H4C5 (P2_1/c): refractive index at 589 nm with excitons controlled by pressure

Which pressure gives H4C5 (P2_1/c) a refractive index at 589 nm with excitons of 2.024, to within 0.004? HSE06+BSE runs in VASP settle this. Relaxation of the structures was done first, with HSE06+D3. Runs are possible only at the following settings: 0, 0.5, 1 and 1.5 GPa.

First run: 0 GPa, giving 1.965. An extreme setting was tried first, and its value is too low. The search therefore moves to the remaining side, starting with 0.5 GPa, which yields 1.997. By a straight line through the last two points, the target lies at about 0.92 GPa. 1 GPa is nearest and gives 2.025. This lies within the tolerance of the target, so no further run is needed. Total: three runs.